# Selecting one of the crystals of four elements by its longitudinal speed of sound

We have 10 crystals of four elements. We want one whose longitudinal speed of sound is 4.20 km/s, give or take 0.20 km/s. The longitudinal speed of sound comes from MACE-MPA-0+D3(BJ) calculations in MACE, one crystal after another.

The table lists the mean nearest-neighbour distance for each candidate. These values come from earlier calculations.

```
candidate           mean nearest-neighbour distance (Å)
Cd2SiSnO6 (R3)                                    1.929
Ba2ScTaO6 (P4/mmm)                                2.195
MgZnAl4O8 (F-43m)                                 1.927
ZnIn4CdO8 (F-43m)                                 2.140
Sc3SbTe4Se2 (Pm)                                  2.805
HfGeSn2O8 (P2/m)                                  2.005
LuSc2AlO6 (P-6m2)                                 2.008
AgBiPI (R3m)                                      2.814
GaIn4Sb2As3 (Cm)                                  2.616
La2TaNbO8 (P2)                                    2.011
```

We use a trend from earlier results. In crystals of four elements, the longitudinal speed of sound is mostly lower when the mean nearest-neighbour distance is larger.

We start with LuSc2AlO6. The result is 6.91 km/s.

The result is above the target. Next: a crystal with a larger mean nearest-neighbour distance, namely GaIn4Sb2As3 (2.616 Å). Result: 3.74 km/s.

Since the result is too low, we choose a crystal with a smaller mean nearest-neighbour distance. This is Ba2ScTaO6, at 2.195 Å. Its result is 6.32 km/s.

The search ends here without a match. The results so far and the search rule place the wanted mean nearest-neighbour distance between 2.195 Å and 2.616 Å. No untried candidate falls in that range. The closest result is that of GaIn4Sb2As3, at 3.74 km/s.